The question is which of 12 indium-doped crystals has a change in volume per atom of 1.8 %, within 0.1 %. The change in volume per atom is calculated with r2SCAN in VASP 6.6.1, one candidate at a time.

Values of the distance to the site's neighbours, known from earlier calculations, are given for each candidate in the table below.

```
candidate  crystal structure                      defect  mean distance to neighbours (Å)
TaPbS2              P6_3/mmc  In-doped, cell of 32 atoms                             2.93
CuSbS2                  Pnma  In-doped, cell of 32 atoms                             2.48
AlN                 wurtzite  In-doped, cell of 36 atoms                             2.10
SiGe5N8                  I-4  In-doped, cell of 28 atoms                             2.09
Si7SnC8                F-43m  In-doped, cell of 32 atoms                             2.17
ScTe               NiAs type  In-doped, cell of 36 atoms                             3.11
Mg2SiSnO6                 R3  In-doped, cell of 40 atoms                             2.13
Pt4SiGe                 Cmmm  In-doped, cell of 24 atoms                             2.65
Cd5HgS6                   Pm  In-doped, cell of 24 atoms                             2.52
KAlSiO4                 P31c  In-doped, cell of 42 atoms                             2.01
Al5As4P                  R3m  In-doped, cell of 30 atoms                             2.60
BaCd11              I4_1/amd  In-doped, cell of 24 atoms                             3.26
```

Within indium-doped crystals, those with a larger distance to the site's neighbours have mostly shown a smaller change in volume per atom in earlier results, and the selection follows this rule.

The search opens with In-doped BaCd11, at 0.8 %. With the result below the target, the search moves to a smaller distance to the site's neighbours and takes In-doped TaPbS2 (2.93 Å), which gives -0.1 %. Against the rule of thumb, the value for In-doped TaPbS2 is further from the target than before. The distance to the site's neighbours is therefore not all that counts, and further candidates follow. The next candidate, In-doped CuSbS2, has a smaller distance to the site's neighbours of 2.48 Å, chosen because the last result was too low. Its result is 1.9 %. This is the crystal sought, and the search ends.